The target is an electron affinity of 3.27 eV, within 0.04 eV. The candidates are 17 films with (11-20) faces that contain tellurium. They are calculated one after the other with PBEsol in Quantum ESPRESSO 7.5.

The band gap of every candidate has been calculated before. These values appear in the table.

\begin{tabular}{lrrr}
\hline
candidate & crystal structure & film & band gap (eV) \\
\hline
ZnHg4Te5(11-20) & R3m & 9.1 Å & 0.764 \\
InAuTe2(11-20) & R3m & 9.1 Å & 0.735 \\
Cd2TeS(11-20) & – & 8 Å, Te at the surface & 1.842 \\
HgPbTeS(11-20) & R3m & 4.8 Å & 1.708 \\
HgZnTe2(11-20) & R3m & 6.7 Å & 1.063 \\
MgCdTeS(11-20) & P3m1 & 8.6 Å & 1.872 \\
K4TeSe(11-20) & R-3m & 8.3 Å & 1.723 \\
Mg3TeSeS(11-20) & P3m1 & 10.6 Å & 2.117 \\
Ge5Te2Se2S(11-20) & R3m & 6.0 Å & 0.526 \\
Ge4SnTe4Se(11-20) & R3m & 4.2 Å & 0.530 \\
MgCd3Te2S2(11-20) & R3m & 10.8 Å & 1.280 \\
Cd2HgTe2Se(11-20) & P3m1 & 4.5 Å & 1.671 \\
Hg2TeSe(11-20) & R3m & 11.2 Å & 0.277 \\
MgZnCd3Te5(11-20) & R3m & 4.5 Å & 2.191 \\
Zn4TeS3(11-20) & P3m1 & 9.8 Å & 1.678 \\
MgTe(11-20) & wurtzite & 11.4 Å & 2.622 \\
Mg3Te2S(11-20) & P3m1 & 6.5 Å & 2.337 \\
\hline
\end{tabular}

Among films with (11-20) faces that contain tellurium, those with a larger band gap mostly have a smaller electron affinity. We use this trend to choose the next candidate.

For the first candidate, Cd2TeS(11-20), the electron affinity is 3.80 eV.

Too high. Next comes Mg3Te2S(11-20), whose band gap is larger at 2.337 eV. Its result is 3.32 eV.

This is too high. The next candidate should have a larger band gap. MgTe(11-20), at 2.622 eV, gives 3.25 eV.

Its result meets the target of 3.27 eV. This crystal is the answer.